Finding the biaxial strain in the (0001) plane at which Rh3Si2 (P-3m1) reaches a wanted density

This search targets a density of 8.32 g/cm³ (within 0.01 g/cm³) for Rh3Si2 (P-3m1), varying the biaxial strain in the (0001) plane. All runs use LAK in VASP 6.6.1. Runs can be performed at -2, -1, 0, +1 and +2 %, but not at any intermediate setting.

A first run at 0 % gives 8.47 g/cm³.

The value we have is too high, and stretching a crystal usually lowers its density. This places the next run at +2 %, which returns 8.33 g/cm³.

The result falls within the tolerance, and no further runs are needed.